For Al3In3PN5 (P3m1), the biaxial strain in the (0001) plane was sought at which the mean nearest-neighbour distance equalled 2.014 Å to within 0.001 Å. The runs used r2SCAN in VASP. Runs were possible only at the following settings: 0, +0.8, +1.6 and +2.4 %.

At 0 %, the first run gave 2.008 Å. The current value was too low, and stretching a crystal usually moves its atoms apart. Accordingly, +0.8 % was chosen as the next setting. Its run gave 2.010 Å.

A linear estimate from the last two runs put the target at about +2.40 %, so the next run was made at the nearest available setting, +2.4 %. It gave 2.017 Å. Following a straight line through the last two points, the target was expected at about +1.71 %. The next run, at +1.6 %, gave 2.014 Å. With the result within the tolerance around the target of 2.014 Å, the search was complete after four runs.